## A target Young's modulus among crystals that contain calcium

Aim: among 11 crystals that contain calcium, find one with a Young's modulus of 16 GPa, within 3 GPa. Candidates are calculated one by one with SevenNet-l3i5 in SevenNet.

The table lists the formation energy of each candidate, as known from earlier calculations.

| candidate | structure | formation energy (eV/atom) |
|---|---|---|
| Ca2MgCd2HgO6 | Cm | −1.7469 |
| CaCuSe2 | P4/mmm | −0.8934 |
| CaCdF4 | Cmmm | −3.0866 |
| Na4CaCS | P-6m2 | −0.0254 |
| Ca2In2O5 | I4/mmm | −1.6927 |
| CaZrAu2Sn2 | R3m | −0.6536 |
| CaPbF4 | R-3m | −3.1868 |
| CaSc2HfO6 | R3 | −3.4396 |
| CaZn5O6 | P-4m2 | −1.6343 |
| CaIrS3 | Cmcm | −0.8765 |
| Ca3Ag2 | P4/mbm | −0.2967 |

Among crystals that contain calcium, those whose formation energy is higher have mostly shown a lower Young's modulus in earlier results. The search uses this as a guide. The search starts with Ca3Ag2, which gives 33 GPa. To come down, the next choice is Na4CaCS, whose formation energy of −0.0254 eV/atom is higher. It gives 17 GPa. This is the crystal that was wanted, and the search ends.